The task is to find, among 12 crystals of space group Cmmm, a crystal with a mean nearest-neighbour distance of 2.70 Å, within 0.01 Å. Candidates are calculated one after another with PET-OMat-S in UPET. The mean atomic mass is already known for each candidate and is listed below.

| candidate | mean atomic mass (u) |
|---|---|
| MnFeCo | 56.57 |
| AlW | 105.41 |
| ZrHfSe4 | 97.60 |
| TiNi2PtSi8 | 48.75 |
| Ti3NbCo12 | 58.98 |
| Al3NiRu2 | 56.96 |
| MnFe2Co3 | 57.24 |
| Zr2GaInN4 | 52.88 |
| NbBiSe4 | 102.96 |
| Fe7Co5Ni2 | 57.35 |
| Fe6Co5Ni | 57.37 |
| TiW2MoSi8 | 61.35 |

Earlier results for crystals of space group Cmmm show that those with a higher mean atomic mass mostly have a larger mean nearest-neighbour distance. This guides the choice of the next candidate. The search opens with TiNi2PtSi8. Its mean nearest-neighbour distance is 2.39 Å. The result falls short of the target. The next candidate therefore has a higher mean atomic mass: NbBiSe4 (102.96 u), which gives 2.64 Å. Since the value lies below the target, AlW follows, with its higher mean atomic mass of 105.41 u. It yields 2.70 Å. With this value the target of 2.70 Å is met within the tolerance, and this crystal is taken as the one sought.